The goal here is to find the share of Se replaced by S at which SnPbSe2 (P4/mmm) has a density of 6.769 g/cm³, within 0.040 g/cm³. We answer this with PBEsol, using GPAW. Keep in mind that the settings are fixed in advance. Only 0, 25, 50, 75 and 100 % can be used.

The first run, at 0 %, gives 7.351 g/cm³. The first run was made at an extreme setting, and the result was above the target. This leaves settings on one side only. We therefore try 25 % next and obtain 7.168 g/cm³. A straight line through the last two runs reaches the target at about 80 %. The nearest available setting is 75 %, which gives 6.777 g/cm³. That is close enough to 6.769 g/cm³, and no further runs are needed.